For Ba2H3NO6 (P-62m), we seek the biaxial strain in the (0001) plane giving a minimum direct gap of 2.79 eV, with a tolerance of 0.02 eV, from PBEsol calculations carried out in VASP 6.6.1. Calculations are available only at 0, +1.2, +2.4 and +3.6 %.

The calculation at 0 %, the starting point, gives 2.56 eV.

At the extreme setting the first result was too low, which leaves settings on one side only. The next run, at +2.4 %, gave 2.78 eV.

This result lies within the tolerance, which ends the search after two runs.